Which of 14 crystals of space group Imm2 that contain arsenic has a band gap of 0.76 eV, within 0.05 eV? To answer this, the band gap is calculated candidate by candidate at the PBEsol level using SIESTA 5.4.2.

Known values of the mean atomic mass for all candidates are summarised as follows.

| candidate | mean atomic mass (u) |
|---|---|
| La2GaNi2As | 89.98 |
| Al2InAs2P | 58.27 |
| TaNbAs2 | 105.92 |
| Ga3AsP2 | 57.67 |
| AlGa4SbAs4 | 72.73 |
| Al3Ga2Sb4As | 78.24 |
| AlGa2As2P | 57.87 |
| GaIn2Sb2As | 102.97 |
| AlGa4As5 | 68.05 |
| Al2In2Sb3As | 90.48 |
| In3As2P | 87.55 |
| Al3SbAs2 | 58.76 |
| Ga2SbAs2P | 73.67 |
| AlIn2As3 | 80.23 |

Previous results for crystals of space group Imm2 that contain arsenic reveal an inverse correlation: those with a higher mean atomic mass mostly exhibit a smaller band gap. This informs the order of evaluation.

Ga3AsP2 is calculated first and gives 1.41 eV. Since the result lies above the target, the next candidate should have a higher mean atomic mass. The choice is Al3Ga2Sb4As (78.24 u), giving 0.47 eV. Joining the two most recent results with a straight line indicates a mean atomic mass of roughly 71.89 u. AlGa4SbAs4, at 72.73 u, is the closest remaining choice and returns 0.28 eV. For AlGa4SbAs4, the value departed from the target rather than approaching it, which shows that the mean atomic mass is not the sole factor. Further candidates are considered. With the value too low, a lower mean atomic mass is sought, and Al3SbAs2 (58.76 u) is selected. It returns 1.03 eV. The last two results, joined by a straight line, point to a mean atomic mass of about 63.79 u. Among the candidates left, AlGa4As5 is nearest, with 68.05 u, and gives 0.73 eV. The result agrees with 0.76 eV within the tolerance, so this crystal is the one sought.